# Searching among crystals that contain oxygen for a prescribed minimum direct gap

Calculations with VASP 6.6.1, using r2SCAN+rVV10, are performed candidate by candidate in order to find which of 13 crystals that contain oxygen has a minimum direct gap of 1.856 eV, within 0.200 eV.

From earlier work, the formation energy is available for each of the candidates, and is collected in the following table.

<table>
<tr><th>candidate</th><th>structure</th><th>formation energy (eV/atom)</th></tr>
<tr><td>AgCNO</td><td>Cm</td><td>-0.283</td></tr>
<tr><td>ZnSn3O4</td><td>Amm2</td><td>-1.391</td></tr>
<tr><td>AlInO3</td><td>R3m</td><td>-2.638</td></tr>
<tr><td>SrSc2B2O7</td><td>R32</td><td>-3.209</td></tr>
<tr><td>Hg2MoO4</td><td>C2/c</td><td>-1.424</td></tr>
<tr><td>LaYO3</td><td>P3m1</td><td>-3.847</td></tr>
<tr><td>ZnCdSn2O4</td><td>P4mm</td><td>-1.281</td></tr>
<tr><td>Y2O3</td><td>R-3c</td><td>-3.941</td></tr>
<tr><td>Hf3TiO8</td><td>P-4m2</td><td>-3.753</td></tr>
<tr><td>Li2TaNbO6</td><td>C2</td><td>-2.880</td></tr>
<tr><td>B2O3</td><td>R-3c</td><td>-2.560</td></tr>
<tr><td>MgTiGe2O5</td><td>P3m1</td><td>-1.999</td></tr>
<tr><td>Ce2ZrO6</td><td>P-3m1</td><td>-3.799</td></tr>
</table>

In earlier results for crystals that contain oxygen, the formation energies and minimum direct gaps have mostly moved in opposite directions, a higher formation energy usually meaning a smaller minimum direct gap. The selection follows this pattern.

Starting with AlInO3, one obtains a minimum direct gap of 3.139 eV. Being too high, the result points towards a higher formation energy. The choice falls on Hg2MoO4 (-1.424 eV/atom), which gives 1.945 eV. As the value lies within the tolerance of the target, this crystal is the one sought, found after two runs.